The goal is a density of 4.895 g/cm³ for MgZn2O3 (P3m1), give or take 0.020 g/cm³. The question is what pressure gets there. We use rigid-ion Morse calculations in LAMMPS to find out. Runs were possible at a fixed set of settings only. These were 0, 4, 8, 12 and 16 GPa.

We start at 12 GPa. The result is 5.110 g/cm³. The search tries 8 GPa next and gets 5.004 g/cm³. The reason for this choice is simple. The value was too high, and pressure raises the density.

Fitting a straight line to the last two runs gives about 3.9 GPa. So the next run is at 4 GPa. It gives 4.889 g/cm³. This is close enough to the target of 4.895 g/cm³. The search stops after three runs.